## Searching crystals of space group Cm for a chosen minimum direct gap

Our task is to find a crystal. It should have a minimum direct gap of 1.82 eV, within 0.10 eV. The candidates are 9 crystals of space group Cm, and we calculate them one by one with PBEsol in Quantum ESPRESSO 7.5. Here is a table of the volume per atom for all candidates. The values come from earlier calculations.

| candidate | volume per atom (Å³) |
|---|---|
| GaInP2 | 22.58 |
| Tl3AsSe2S | 27.05 |
| Zn2Cd2TeSe3 | 26.48 |
| MgNbVO6 | 11.59 |
| TaNbO5 | 13.83 |
| Ga5InAs3P3 | 22.19 |
| Mg2MoSiO7 | 11.98 |
| La3YO6 | 15.33 |
| GaB3P4 | 13.43 |

Earlier work on crystals of space group Cm gives us a hint. If the volume per atom is larger, the minimum direct gap is mostly smaller. We follow this hint when choosing.

We start with Tl3AsSe2S. The calculation gives 0.32 eV.

The target is higher than this. We move to a crystal with a smaller volume per atom. That is Ga5InAs3P3, at 22.19 Å³. The result is 0.64 eV.

This falls short of the target. Next we look for a smaller volume per atom. We take La3YO6, whose volume per atom is 15.33 Å³. It yields 3.93 eV.

After three runs, the search has not found the crystal it was looking for. The search rule and the results so far both point to a volume per atom between 15.33 Å³ and 22.19 Å³. We checked the remaining candidates against this range. None of them falls inside it. For comparison, the closest result was 0.64 eV, for Ga5InAs3P3.